The task is to find out at which biaxial strain in the (100) plane the density of PdPtSiGe (P2_1/m) equals 10.370 g/cm³, within 0.007 g/cm³, using calculations with CHGNet 0.3.0 in the chgnet package. Only the settings -1, -0.5, 0, +0.5 and +1 % can be used for the runs, so we have to pick from this list.

The first run, at 0 %, gives 10.296 g/cm³.

The current result is too low. We can use what we know, namely that stretching a crystal usually lowers its density, to pick -0.5 % as the next setting. It gives 10.334 g/cm³.

The linear estimate from the last two runs is about -0.97 %. The closest setting we can use is -1 %, which gives 10.369 g/cm³.

This falls within the tolerance, so the search is finished.

For an overview, the following table collects all the runs in the order they were carried out.

```
strain (%)  density (g/cm³)
0                    10.296
-0.5                 10.334
-1                   10.369
```